The target is a density of 5.38 g/cm³, within 0.20 g/cm³. The candidates are 14 crystals of three elements. They are calculated one after the other with PBE+D3(BJ) in CP2K. The mean atomic mass is known for every candidate. It is given below:

| candidate | structure | mean atomic mass (u) |
|---|---|---|
| Al3GaAu2 | Pmmm | 90.77 |
| Mg2Zn3O5 | I-4m2 | 32.47 |
| GaIn2As3 | Imm2 | 87.35 |
| Zn2CdS3 | I-4m2 | 56.56 |
| Cd2PbSe3 | I-4m2 | 111.49 |
| GaBP2 | P-4m2 | 35.62 |
| SrCa2F6 | Immm | 31.31 |
| TlSbO2 | P4mm | 89.53 |
| SrHF | half-Heusler | 35.88 |
| MgZn2Ag | Heusler | 65.73 |
| Mg2SnTe3 | Immm | 91.69 |
| TlAuO2 | R-3m | 108.34 |
| KIF2 | R-3m | 51.00 |
| InB4P5 | Cm | 31.29 |

The choice is guided by earlier results. For crystals of three elements, a higher mean atomic mass mostly means a higher density. For the first candidate, SrCa2F6, the density is 3.55 g/cm³. Since the result is too low, the next choice is Zn2CdS3, with a higher mean atomic mass of 56.56 u. The calculation gives 4.39 g/cm³. Drawing a straight line through the last two points gives a mean atomic mass near 86.32 u. GaIn2As3, at 87.35 u, is the nearest remaining choice. It yields 5.41 g/cm³. After three runs, GaIn2As3 reaches 5.41 g/cm³, which meets the target of 5.38 g/cm³.